Thickness of a film with (110) faces and the mean nearest-neighbour distance of MgSiAs2 (I-42d)

Calculations with CHGNet 0.3.0+D3(BJ) in the chgnet package show at which thickness of a film with (110) faces the mean nearest-neighbour distance of MgSiAs2 (I-42d) comes to 2.3812 Å, within 0.0010 Å. We can compute results at 6.3, 8.4, 10.5 and 12.6 Å, and at no other setting.

The search begins at 12.6 Å, with a result of 2.3890 Å. The search started from an extreme setting. That run gave a value that was too high. All remaining settings therefore lie on one side. The next choice was 10.5 Å, which gave 2.3833 Å.

The step helped but was too small. Going on to 8.4 Å gives 2.3807 Å. This meets the target of 2.3812 Å within the tolerance. The search ends after three runs.